One of 14 crystals of 5 elements is to be identified whose effective electron mass comes to 0.195 mₑ, within 0.020 mₑ. The candidates are calculated in turn with r2SCAN in VASP 6.6.1.

The band gap of each candidate is known from earlier calculations and is listed in the following table.

| candidate | band gap (eV) |
|---|---|
| BaCaWPbO6 (I-4) | 3.101 |
| Zn2CdHgTe2Se2 (Cmm2) | 0.568 |
| BaSrZrSnO6 (F-43m) | 5.055 |
| MgAl2In2CdS8 (Imm2) | 2.253 |
| Mg2CdHgSeS3 (Amm2) | 1.562 |
| BaSrTiPbO6 (Pmm2) | 1.649 |
| AlGaIn2AsP3 (Amm2) | 1.151 |
| Ba4Ge2Te3Se4S (Pm) | 1.407 |
| Cd4Si3GeAs4P4 (P1) | 1.325 |
| BaNaTiBiO6 (F-43m) | 1.148 |
| Cs2K3CuTeO2 (P-4m2) | 1.103 |
| Mg4GaInAg2S8 (Amm2) | 2.443 |
| AlGaCu2Te2Se2 (C2) | 0.858 |
| Zn3CdTeSeS2 (Cm) | 0.916 |

The selection relies on a trend found earlier for crystals of 5 elements: a larger band gap mostly accompanies a larger effective electron mass. The search begins with AlGaIn2AsP3. Its effective electron mass is 0.125 mₑ. Being below the target, the result points to a crystal with a larger band gap. For Mg2CdHgSeS3, with 1.562 eV, the calculation gives 0.194 mₑ. The crystal thus meets the target of 0.195 mₑ, and no further candidate is examined.